### Finding the pressure at which GaAlAs2 (P-4m2) attains a chosen lattice thermal conductivity at 300 K

This section concerns the pressure needed for the lattice thermal conductivity at 300 K of GaAlAs2 (P-4m2) to reach 36.99 W/(m K), within a tolerance of 0.01 W/(m K). I ran PBEsol calculations in GPAW at successive settings. Calculations can be carried out only at the following settings: 0, 1, 2 and 3 GPa.

The initial calculation at 0 GPa resulted in 35.73 W/(m K). My first run, at an end of the range of settings, fell short of the target. With every remaining setting on one side of it, I continued with 1 GPa and obtained 36.51 W/(m K). A linear estimate from the last two runs places the target near 1.6 GPa. I therefore ran at 2 GPa, the closest setting available, and obtained 36.97 W/(m K). I continued in the same direction to 3 GPa, as the last step had not gone far enough. This yielded 36.99 W/(m K). This lies within the tolerance around the target of 36.99 W/(m K), so I ended the search after four runs.